Which of 13 crystals that contain arsenic has an effective hole mass of 0.141 mₑ, within 0.007 mₑ? We calculate the effective hole mass for one candidate at a time, with PBEsol+D3 in SIESTA. For each candidate, the band gap comes from earlier calculations. They are listed here.

| candidate | structure | band gap (eV) |
|---|---|---|
| Al2In4SbAs3P2 | P1 | 0.404 |
| Al2GaAs3 | I-4m2 | 1.355 |
| AlIn4SbAsP3 | P1 | 0.693 |
| Ba4As2O | I4/mmm | 0.736 |
| Ga3AlAs4 | I-42m | 0.898 |
| Al3SbAs2 | I-4m2 | 1.150 |
| Al3SbAsP | P3m1 | 0.439 |
| AlTlAsP | R3m | 0.298 |
| AlIn4AsP4 | Cm | 0.872 |
| Al3AsP2 | Imm2 | 1.327 |
| Al4AsP3 | P-43m | 1.112 |
| Al4Sb3As | I-42m | 1.052 |
| AlGa4As4P | Cm | 1.081 |

Earlier results give a useful hint, at least for crystals that contain arsenic. The band gaps and effective hole masses mostly move together. So a candidate with a larger band gap likely has a larger effective hole mass.

We start with Al3AsP2. The result is 0.304 mₑ. That is too high. So the next crystal should have a smaller band gap. We pick Al2In4SbAs3P2, with 0.404 eV. It gives 0.136 mₑ. So the search has found its crystal. It took two runs.